Locating the biaxial strain in the (001) plane at which MgSiAs2 (I-42d) attains a prescribed mean nearest-neighbour distance

This section follows a search for the biaxial strain in the (001) plane that gives MgSiAs2 (I-42d) a mean nearest-neighbour distance of 2.439 Å, within 0.002 Å, the mean nearest-neighbour distance being calculated with r2SCAN in the unnamed code. The search is confined to the settings -3, -1.5, 0, +1.5 and +3 %, since these are the only ones at which a run can be made.

A first calculation at -3 % yields 2.408 Å. It is known that stretching a crystal usually moves its atoms apart. With the current value too low, this fixes the side on which the search must continue, and the run with -1.5 % returned 2.416 Å.

The last two runs, joined by a straight line, suggest that the target is reached at about +2.8 %. We therefore take +3 %, the nearest setting, and obtain 2.439 Å. This meets the target 2.439 Å within the tolerance, which concludes the search after three runs.